### Biaxial strain in the (0001) plane as a route to a target density in AlInO3 (R3c)

The question is at which biaxial strain in the (0001) plane the density of AlInO3 (R3c) reaches 6.114 g/cm³, within 0.009 g/cm³. Calculations with PBEsol in VASP answer it. Calculations are available only at 0, +0.75, +1.5 and +2.25 %, so the answer must be chosen from these settings.

A first calculation at 0 % yields 6.172 g/cm³.

The value so far is too high. Since stretching a crystal usually lowers its density, the next run uses +0.75 %, which gives 6.114 g/cm³.

The target of 6.114 g/cm³ is thereby reached within the tolerance, after two runs in total.